Finding a crystal with a chosen formation energy among crystals that contain strontium

Question: which of 9 crystals that contain strontium has a formation energy of -0.75 eV/atom, within 0.06 eV/atom? The formation energy is calculated one candidate at a time with rVV10 in VASP 6.6.1. Each candidate's mean atomic mass is known in advance, as follows:

| candidate | mean atomic mass (u) |
|---|---|
| SrSnTeSe2 (R3m) | 98 |
| Sr2TaBiO6 (Pmm2) | 66 |
| SrCaTeS (R3m) | 72 |
| SrMoGeO6 (P312) | 39 |
| SrSnO2 (Cmc2_1) | 60 |
| SrPbPI (Pmm2) | 113 |
| Sr2Bi2Te5 (P-3m1) | 137 |
| SrPbPCl (Pmm2) | 90 |
| SrPbPBr (Pmm2) | 101 |

For crystals that contain strontium, earlier results link mean atomic mass and formation energy: where the mean atomic mass is higher, the formation energy is mostly higher as well. This sets the order of the search. First candidate: SrSnO2, formation energy -2.17 eV/atom. To bring the value up, SrPbPI is chosen for its higher mean atomic mass (113 u). Result: -0.73 eV/atom. That is within the tolerance around the target of -0.75 eV/atom, so this crystal is the answer. The search took two runs.